Among 10 films with (0001) faces, we are looking for one whose ionisation energy is 4.74 eV, to within 0.20 eV. Each candidate is calculated in turn with PBE in Quantum ESPRESSO 7.5.

For each candidate, the band gap is already known from earlier calculations. The values are collected in the following table.

\begin{tabular}{lrrr}
\hline
candidate & crystal structure & film & band gap (eV) \\
\hline
Si2SeO3(0001) & – & 7 Å, Se at the surface & 2.328 \\
Sn(0001) & P6\_3/mmc & 3.9 Å, H-capped & 0.498 \\
Li3Sb(0001) & P6\_3/mmc & 16.7 Å & 0.753 \\
Sc2O3(0001) & P-3m1 & 11.1 Å & 3.833 \\
LaCl3(0001) & P6\_3/m & 6.6 Å & 3.355 \\
AlGaO3(0001) & R-3 & 4.5 Å & 2.718 \\
K2O(0001) & P-3 & 13.6 Å & 0.198 \\
Si15P2N18(0001) & – & 7 Å, P at the surface & 1.469 \\
La2O3(0001) & P-3m1 & 12.4 Å & 4.070 \\
Na3Sb(0001) & P6\_3/mmc & 19.1 Å & 0.486 \\
\hline
\end{tabular}

Earlier results show that, for films with (0001) faces, the ionisation energy is mostly higher where the band gap is larger. This is the rule we use to pick candidates. The search opens with LaCl3(0001), whose calculated ionisation energy is 6.94 eV. We are too high, which points to a crystal with a smaller band gap. With 1.469 eV, Si15P2N18(0001) fits, and it gives 5.79 eV. That is too high, so next we take a crystal with a smaller band gap: Sn(0001), whose band gap is 0.498 eV. It gives 4.96 eV. From a straight line through the previous two results, the target should sit at a band gap near 0.241 eV. The best match left is K2O(0001), whose band gap is 0.198 eV, and it gives 1.69 eV. Joining the last two results with a straight line points to a band gap of about 0.478 eV. Among the remaining crystals, Na3Sb(0001) is closest with 0.486 eV. It yields 2.84 eV. After five runs, we have to stop here. The results and the search rule point to a band gap somewhere from 0.486 eV to 0.498 eV, and no candidate we have not yet tried lies in that window. The nearest we came was Sn(0001)'s value of 4.96 eV.